AlCuTe2 (I-42d): the biaxial strain in the (100) plane required for a prescribed in-plane stress

To determine at which biaxial strain in the (100) plane the in-plane stress of AlCuTe2 (I-42d) comes to −1.3 GPa (within 0.2 GPa), we performed a series of r2SCAN0 calculations with VASP 6.6.1. Runs can be carried out only at -3, -1.5, +1.5 and +3 %, with no intermediate settings.

The search starts at +3 % with a result of 2.1 GPa. It is known that more stretching needs more tensile stress. As the value reached so far is too high, the search moves to the side this points to, where +1.5 % gives 1.1 GPa. According to a linear estimate from the last two runs, the target is reached at about −2.1 %. At −1.5 %, the closest available setting, we find −1.2 GPa. Since this is within the tolerance, the search is complete after three runs.

The table below lists all of the runs described above, in the order in which they were carried out.

| strain (%) | in-plane stress (GPa) |
|---|---|
| 3 | 2.1 |
| 1.5 | 1.1 |
| −1.5 | −1.2 |